The question here concerns NbRu2Mo (I4/mmm): what shear strain between [001] and [110] brings its Fermi velocity to 4.29 ×10⁵ m/s, give or take 0.01 ×10⁵ m/s? Calculations with PBE, carried out in VASP, provide the answer. The settings available for the runs are limited to 0, +1.8, +3.6 and +5.4 %.

Starting at 0 %, we obtain 4.55 ×10⁵ m/s. With the first setting at the end of the range giving a value that is too high, there is only one direction left in which to look. The search therefore continues with +1.8 %, which yields 4.50 ×10⁵ m/s.

The last step went the right way but not far enough, so the next run is at +3.6 %, further on. It gives 4.41 ×10⁵ m/s. If the last two results are joined by a straight line, the target falls at about +6.0 %. The closest setting on offer is +5.4 %, which gives 4.29 ×10⁵ m/s. With this result inside the tolerance, the search stops, having taken four runs in total.